Among 9 crystals of space group P-3m1, we look for a minimum direct gap of 2.457 eV, within 0.200 eV. Calculations with HSE06 in VASP handle one candidate at a time. A separate method, PBE+D3(BJ), was used to relax the structures first. For every candidate, the mean atomic mass is already known:

| candidate | mean atomic mass (u) |
|---|---|
| WSeS | 98.29 |
| Hf2SnSe6 | 105.50 |
| YAl2N3 | 30.82 |
| MgH2O2 | 11.66 |
| ZrP2H2O6 | 22.83 |
| WMoS4 | 68.01 |
| Hf3TiS8 | 69.98 |
| GaInTe2 | 109.94 |
| ScAl2N3 | 23.49 |

Among crystals of space group P-3m1, a higher mean atomic mass usually goes with a smaller minimum direct gap. The search uses this as a guide.

1. First up is ZrP2H2O6, with a result of 6.075 eV.
2. This is above the target. A candidate with a higher mean atomic mass should help, and WSeS has one, at 98.29 u. Its result is 2.244 eV.
3. The result falls short. We turn to a crystal with a lower mean atomic mass: WMoS4, at 68.01 u. Its result is 2.057 eV.
4. Against expectation, the result for WMoS4 drifts away from the target. So the mean atomic mass is only part of the picture. The search carries on. To raise the value, we try YAl2N3, with a mean atomic mass of 30.82 u, which is lower. It returns 2.595 eV.

This crystal is the one the search was looking for.